Target volume per atom of MnNiSb (half-Heusler) and the corresponding strain along [001] under uniaxial stress

This memo sets out a search for the strain along [001] under uniaxial stress giving MnNiSb (half-Heusler) a volume per atom of 16.49 Å³ within 0.01 Å³, using PBEsol calculations in VASP. Calculations can only be run at the following settings: -1.2, 0, +1.2 and +2.4 %.

A first calculation at -1.2 % yields 16.36 Å³. It is known that stretching a crystal usually gives it more volume. As the present value is too low, the next run uses 0 %, which returns 16.43 Å³. Drawing a straight line through the two most recent results puts the target near +1.0 %. At +1.2 %, the closest available setting, the result is 16.49 Å³. This meets the target of 16.49 Å³ within tolerance. The search is complete after three runs.